For TiWO5 (Pmn2_1), we look for the biaxial strain in the (001) plane that brings the density to 5.454 g/cm³, allowing a tolerance of 0.020 g/cm³. Each run is an r2SCAN calculation in VASP. Calculations can be run only at the settings -2.4, -1.2, 0, +1.2 and +2.4 %.

Our starting point is 0 %. There the result is 5.604 g/cm³.

We know that stretching a crystal usually lowers its density. With the current value too high, this points to +1.2 % as the next setting, and the run there gives 5.524 g/cm³.

By a linear estimate through the last two runs, the target lies near +2.3 %. The run at +2.4 %, the nearest available setting, gives 5.443 g/cm³.

Since this falls within the tolerance, the search ends after three runs.